I looked for the biaxial strain in the (0001) plane at which the Fermi velocity of ZrTe2 (CdI2 type) hits 5.30 ×10⁵ m/s (tolerance 0.04 ×10⁵ m/s), using PW91 in FLEUR MaX-R8.1. All structures had been relaxed with PBE+D3(BJ) before these runs. Runs are only available at 0, +1, +2 and +3 %.

A first run at +2 % gives 4.74 ×10⁵ m/s. Too low. With one point the direction is unclear, so a second run at +3 % gives 4.43 ×10⁵ m/s.

Drawing a straight line through the last two results gives about +0.2 %. At 0 %, the closest setting, the result is 5.28 ×10⁵ m/s. That is within the tolerance, so the search stops here.

Full list of runs, in the order in which they were done:

```json
[
  {"strain (%)": 2, "mean Fermi velocity (×10⁵ m/s)": 4.74},
  {"strain (%)": 3, "mean Fermi velocity (×10⁵ m/s)": 4.43},
  {"strain (%)": 0, "mean Fermi velocity (×10⁵ m/s)": 5.28}
]
```